Runs with PBEsol in GPAW are used to find the share of Hf replaced by Nb at which Hf2TeSe2S (sheet) reaches a film height of 3.441 Å. A deviation of up to 0.009 Å is accepted. Calculations are available only at 0, 8.33, 12.5 and 25 %.

The starting point is 0 %. There the value is 3.413 Å. A value that is too low came from the first run. That run used a setting at the end of the range. The remaining candidates all lie on one side. 8.33 % comes next. The result is 3.457 Å. Between 0 % and 8.33 % there is no further setting. Their results enclose the target of 3.441 Å. Neither lies within the tolerance. 8.33 % is closest, with 3.457 Å. The target would be reached at about 5.3 % on a straight line.